# Screening crystals that contain chlorine for a set band gap

Candidate by candidate, WC calculations in SIESTA test 12 crystals that contain chlorine for a band gap within 0.2 eV of 2.1 eV.

Earlier work has calculated the formation energy for all candidates. The table lists them.

```json
[
  {"candidate": "In2BrCl", "structure": "R-3m", "formation energy (eV/atom)": -0.8377},
  {"candidate": "K2BrCl", "structure": "R-3m", "formation energy (eV/atom)": -2.0826},
  {"candidate": "BeCdNCl", "structure": "P3m1", "formation energy (eV/atom)": -0.3942},
  {"candidate": "Cs2LiLuCl6", "structure": "R-3m", "formation energy (eV/atom)": -2.3085},
  {"candidate": "CsPbBr2Cl", "structure": "P4/mmm", "formation energy (eV/atom)": -1.5826},
  {"candidate": "NaAgCl2", "structure": "P4/mmm", "formation energy (eV/atom)": -1.3284},
  {"candidate": "K3GaCl6", "structure": "Fm-3m", "formation energy (eV/atom)": -1.8575},
  {"candidate": "Cd2AsCl", "structure": "R3m", "formation energy (eV/atom)": -0.3259},
  {"candidate": "Ca4ClF7", "structure": "Pm", "formation energy (eV/atom)": -3.9480},
  {"candidate": "K2Ta2P3Cl3", "structure": "Amm2", "formation energy (eV/atom)": -0.7069},
  {"candidate": "BaCa3Cl4F4", "structure": "I4mm", "formation energy (eV/atom)": -3.3527},
  {"candidate": "Ta2Au2P3Cl3", "structure": "Amm2", "formation energy (eV/atom)": -0.4837}
]
```

In earlier results for crystals that contain chlorine, candidates whose formation energy is higher mostly have a band gap that is smaller. This guides which one the search tries. The search starts with Cd2AsCl. Its band gap is 0.0 eV. Too low. We turn to NaAgCl2, whose formation energy is lower at -1.3284 eV/atom, and obtain 1.3 eV. A linear estimate places the target at a formation energy of about -1.9453 eV/atom. The candidate nearest to that is K3GaCl6, at -1.8575 eV/atom, and it gives 3.4 eV. A linear estimate from the last two results points to a formation energy near -1.5300 eV/atom. The closest candidate left is CsPbBr2Cl, at -1.5826 eV/atom, which yields 1.5 eV. After four runs, the search ends without a match. The results so far and the rule that guides the search put the formation energy of the wanted crystal between -1.8575 eV/atom and -1.5826 eV/atom, yet none of the untried candidates falls in that range. The closest result belongs to CsPbBr2Cl, at 1.5 eV.